**Finding a crystal with a given maximum atomic spin moment among crystals of space group P-3m1**

This page records a search among 11 crystals of space group P-3m1 for a maximum atomic spin moment of 6.9 μB, with a tolerance of 0.2 μB. Each candidate is calculated in turn with PBE in the unnamed plane-wave code.

The table below lists the mean nearest-neighbour distance for each candidate, taken from earlier calculations.

| candidate | mean nearest-neighbour distance (Å) |
|---|---|
| Mn3Al2Co6Sb | 2.4604 |
| Mn3Ga2InNi6 | 2.4853 |
| Pr2O3 | 2.3761 |
| Ga3Fe3Co4Ni2 | 2.4600 |
| NiPd5 | 2.6808 |
| Rb2RuF6 | 2.1937 |
| Fe3Co4Ni2Ge3 | 2.4705 |
| Fe3Co4Ni2Sn3 | 2.5734 |
| Eu3Te2S | 3.1156 |
| Fe3Co4Ni2Si3 | 2.4176 |
| Eu4HgSnS6 | 2.9047 |

The choice is guided by earlier results for crystals of space group P-3m1, in which candidates with a larger mean nearest-neighbour distance mostly have a larger maximum atomic spin moment.

Starting with Ga3Fe3Co4Ni2, the result is 2.8 μB.

This is below the target, so we move to a crystal with a larger mean nearest-neighbour distance, namely Eu4HgSnS6 (2.9047 Å), which gives 6.7 μB.

Eu4HgSnS6 meets the target with 6.7 μB, after two runs in all.